We search 11 crystals that contain nitrogen for one with a band gap of 4.1 eV within 0.2 eV, calculating the band gap with GLLB-SC in GPAW for one candidate at a time. Before these calculations, the crystal structures are relaxed with HSE06.

The table collects the mean atomic mass of the candidates, which we know before starting.

| candidate | mean atomic mass (u) |
|---|---|
| CdCN2 (R-3m) | 38 |
| MgCN2 (R-3m) | 16 |
| Mg3BN3 (P4/mmm) | 18 |
| BN (zinc blende) | 12 |
| HgCN2 (R-3m) | 60 |
| YN (rock salt) | 51 |
| ZnCN2 (R-3m) | 26 |
| CuCSN (R3m) | 30 |
| Ge3Sn3N8 (Imm2) | 49 |
| Si3Sn3N8 (Imm2) | 39 |
| Si2GeSn3N8 (Cm) | 43 |

In earlier results for crystals that contain nitrogen, the band gap is mostly smaller where the mean atomic mass is higher. This guides which candidate we examine next.

1. The search begins with Si3Sn3N8, which yields 3.2 eV.
2. Since the result is too low, the next candidate has a lower mean atomic mass. For CuCSN (30 u), we obtain 4.1 eV.

This crystal is the one sought, and the search ends.